### Which biaxial strain in the (0001) plane gives Si13Ge (R3m) the required mean nearest-neighbour distance

The task is to find the biaxial strain in the (0001) plane at which the mean nearest-neighbour distance of Si13Ge (R3m) reaches 2.3726 Å, within 0.0005 Å. PET-OMat-S calculations in UPET provide the answer. The setup permits calculations at 0, +1.2, +2.4 and +3.6 % and at no other settings.

At +2.4 %, the first run yields 2.3767 Å. The current result is too high, and stretching a crystal usually moves its atoms apart. The search therefore tries 0 % next and obtains 2.3685 Å. A linear estimate from the last two results points to roughly +1.2 %, so the next run goes to +1.2 %, the closest available setting, and returns 2.3728 Å. That result meets the tolerance, and the search ends after three runs.